This experiment searches 12 lanthanum-doped crystals for a change in volume per atom of 3.56 %, allowing 0.20 % either way. Each candidate is calculated separately with PBEsol, using VASP. For each candidate, the table lists the distance to the site's neighbours obtained in earlier calculations.

\begin{tabular}{lrrr}
\hline
candidate & crystal structure & defect & mean distance to neighbours (Å) \\
\hline
Ba2TaGaO6 & Fm-3m & La-doped, cell of 40 atoms & 2.757 \\
YNi2B2C & I4/mmm & La-doped, cell of 30 atoms & 2.594 \\
BaNi2P4 & I4/mmm & La-doped, cell of 28 atoms & 3.463 \\
CaMg2 & P6\_3/mmc & La-doped, cell of 36 atoms & 3.641 \\
BaRh2 & cubic Laves & La-doped, cell of 24 atoms & 3.182 \\
TiPtSn & half-Heusler & La-doped, cell of 24 atoms & 2.822 \\
ZrHf3O8 & Amm2 & La-doped, cell of 24 atoms & 2.398 \\
BaSrNiWO6 & F-43m & La-doped, cell of 40 atoms & 2.731 \\
BaSrZrHfO6 & P4/mmm & La-doped, cell of 40 atoms & 2.256 \\
YTaO4 & P2/c & La-doped, cell of 24 atoms & 2.449 \\
Ba3SrNb2O9 & P-3m1 & La-doped, cell of 30 atoms & 2.844 \\
Ba2SiO4 & Pnma & La-doped, cell of 28 atoms & 2.419 \\
\hline
\end{tabular}

A guide for the search comes from earlier results for lanthanum-doped crystals. Within this group, a larger distance to the site's neighbours mostly goes with a smaller change in volume per atom.

1. Starting with La-doped BaSrNiWO6, the calculated change in volume per atom is -0.17 %.
2. Since the value is too low, the next crystal should have a smaller distance to the site's neighbours. The choice is La-doped BaSrZrHfO6, at 2.256 Å, and it yields 3.66 %.

That is within the tolerance, so this is the crystal the search was meant to find.